The mean nearest-neighbour distance of BaSrTi2O6 (P4mm) was to be brought to 2.1112 Å, within 0.0040 Å, by choice of the biaxial strain in the (001) plane. The runs used PBEsol in VASP. The set of settings was fixed in advance at -1.5, 0, +1.5 and +3 %, so runs could be made at these values only.

The run at 0 % came first and gave 2.0837 Å. With the value so far too low, the search moved to the side indicated by the physics, because stretching a crystal usually moves its atoms apart. The run at +1.5 % gave 2.1131 Å. That met the target of 2.1112 Å within the tolerance, so the search stopped. Interpolated between the runs, exactly 2.1112 Å would have been reached at about +1.40 %.